# Identification among tin-doped crystals that contain carbon of a crystal with a given change in volume per atom

From a set of 8 tin-doped crystals that contain carbon, a crystal with a change in volume per atom of 1.670 % (tolerance 0.080 %) is sought. The calculations are carried out with PBE in GPAW 26.7.0, for one candidate at a time.

Previous calculations give the following values of the distance to the site's neighbours for the candidates.

| candidate | crystal structure | defect | mean distance to neighbours (Å) |
|---|---|---|---|
| HfC | P6_3/mmc | Sn-doped, cell of 32 atoms | 2.322 |
| Si5Ge3C2 | C2 | Sn-doped, cell of 30 atoms | 2.226 |
| Si5GeC4 | I-4 | Sn-doped, cell of 40 atoms | 2.181 |
| Al4C3 | R-3m | Sn-doped, cell of 28 atoms | 2.075 |
| SiC | zinc blende | Sn-doped, cell of 32 atoms | 2.114 |
| HfTa2AlC2 | P-6m2 | Sn-doped, cell of 36 atoms | 3.067 |
| Si4GeC3 | P-43m | Sn-doped, cell of 32 atoms | 2.276 |
| Si3Ge3C2 | P3m1 | Sn-doped, cell of 32 atoms | 2.492 |

For tin-doped crystals that contain carbon, previous results show a tendency for the change in volume per atom to be smaller where the distance to the site's neighbours is larger. This is used to guide the search.

For the first candidate, Sn-doped Si5GeC4, the calculation yields 2.275 %.

Too high, so Sn-doped HfC is tried next, with a larger distance to the site's neighbours of 2.322 Å. Its result is 0.243 %.

A linear estimate from the two most recent results places the target near a distance to the site's neighbours of 2.223 Å. The closest remaining candidate is Sn-doped Si5Ge3C2 (2.226 Å), which yields 1.720 %.

After three runs, Sn-doped Si5Ge3C2 is found to meet the 1.670 % target, with a calculated value of 1.720 %.